Sought: one of 13 films that contain silicon with a density of states near the Fermi level of 0.409 states/eV per atom, within 0.010 states/eV per atom. Candidates are calculated one at a time with optB88-vdW in SIESTA 5.4.2. The mean nearest-neighbour distance of each candidate, known from earlier calculations, is listed below.

| candidate | crystal structure | film | mean nearest-neighbour distance (Å) |
|---|---|---|---|
| TiMoSi2(100) | P2_1/m | 9.7 Å | 2.527 |
| Fe2Co3Si4(111) | – | 9 Å, Fe at the surface | 2.294 |
| NiPdSi2(010) | – | 12 Å, Pd at the surface | 2.360 |
| Ni2PdPtSi4(010) | – | 12 Å, Pt at the surface | 2.354 |
| TiCuSi(001) | – | 9 Å, Si at the surface | 2.557 |
| Ni2SiGe(010) | Pmn2_1 | 10.7 Å | 2.348 |
| CoSi2(111) | – | 9 Å, Si at the surface | 2.325 |
| Co3W2Si4(111) | – | 9 Å, W at the surface | 2.325 |
| NiSi(001) | Pnma | 11.2 Å | 2.299 |
| V2Co3Si4(111) | – | 9 Å, V at the surface | 2.312 |
| Si3C(11-20) | P3m1 | 10.1 Å | 2.024 |
| Ni2PdIrSi4(010) | – | 12 Å, Ir at the surface | 2.331 |
| Ni2PdRuSi4(010) | – | 12 Å, Ru at the surface | 2.327 |

Earlier results for films that contain silicon show that a larger mean nearest-neighbour distance mostly goes with a higher density of states near the Fermi level. This guides the choice of candidates.

For Si3C(11-20), the first candidate, the density of states near the Fermi level is 0.128 states/eV per atom. The value falls short of the target, so the next candidate has a larger mean nearest-neighbour distance. Fe2Co3Si4(111), at 2.294 Å, gives 0.375 states/eV per atom. Drawing a straight line through the two most recent results points to a mean nearest-neighbour distance of roughly 2.331 Å. Among the candidates left, Ni2PdIrSi4(010) lies closest, at 2.331 Å, and its calculation returned 0.427 states/eV per atom. The last two results, joined by a straight line, suggest a mean nearest-neighbour distance of about 2.318 Å. The nearest candidate still available is V2Co3Si4(111) at 2.312 Å. It gives 0.474 states/eV per atom. Against the rule of thumb, V2Co3Si4(111) moved the result away from the target. The mean nearest-neighbour distance does not decide alone. To bring the result down, the next candidate is NiSi(001), whose mean nearest-neighbour distance of 2.299 Å is smaller. It gives 0.404 states/eV per atom. This is within the tolerance, and the search stops at this crystal after five runs.